# Selecting among crystals that contain oxygen by band gap

The question is which of 14 crystals that contain oxygen has a band gap of 5.6 eV, within 0.2 eV. The band gap is calculated with LDA in ABINIT, for one candidate at a time. The crystal structures had been relaxed with r2SCAN before these calculations.

For each candidate, the known mean atomic mass is listed below.

| candidate | mean atomic mass (u) |
|---|---|
| BaTiO3 (P4mm) | 47 |
| BaWO3 (cubic perovskite) | 74 |
| HfGeO4 (P-4m2) | 53 |
| Mg3ZnO4 (P-43m) | 25 |
| SrNbO3 (cubic perovskite) | 46 |
| SiO2 (rutile) | 20 |
| Hf2N2O (I4/mmm) | 80 |
| K3LiO2 (Pn-3m) | 26 |
| ScNb2GaO8 (C222) | 36 |
| SiO2 (P3_121) | 20 |
| MgHfZnSnO6 (R3) | 48 |
| Mg4HfSiO8 (F-43m) | 31 |
| ZrTeO (P4/nmm) | 78 |
| MoO3 (P4/nmm) | 36 |

Among crystals that contain oxygen, the mean atomic mass and the band gap mostly move in opposite directions. So a higher mean atomic mass points to a smaller band gap. This guides the next choice.

The first candidate is BaTiO3. Its band gap comes out as 1.8 eV. This is too low. So the next candidate should have a lower mean atomic mass. It is SiO2 (rutile), with a mean atomic mass of 20 u. It gives 5.6 eV. This crystal is the one sought. The search took two runs.